**Worked solution: a target band gap among crystals that contain hafnium**

Question: which of these 8 crystals that contain hafnium reaches a band gap of 2.011 eV, within 0.100 eV? I answer it by calculating candidates one by one with LDA in GPAW with local orbitals. All structures were first relaxed with PBEsol, and I used them as they were. Below is the mean atomic mass of every candidate, known before the search.

```
candidate          mean atomic mass (u)
ZrHfSi2O8 (I-4m2)                    38
HfCdO3 (Cm)                          68
HfCu (CsCl type)                    121
HfGeO4 (Cmmm)                        53
HfSi5N8 (R-3m)                       31
HfSiO4 (Cmmm)                        45
HfCoIrSi2 (Cmme)                     97
Hf2SiGeO8 (Cmm2)                     49
```

I choose using a trend from earlier results for crystals that contain hafnium: where the mean atomic mass is higher, the band gap is mostly smaller.

I start with ZrHfSi2O8, whose band gap comes out as 4.522 eV. The result is above the target. Next I try HfCoIrSi2, whose mean atomic mass is higher (97 u), and obtain 0.000 eV. A straight line through the last two results puts the target at a mean atomic mass of about 71 u. Of the crystals left, HfCdO3 comes nearest (68 u), and it gives 2.054 eV. This crystal is the answer, and I need no further candidates.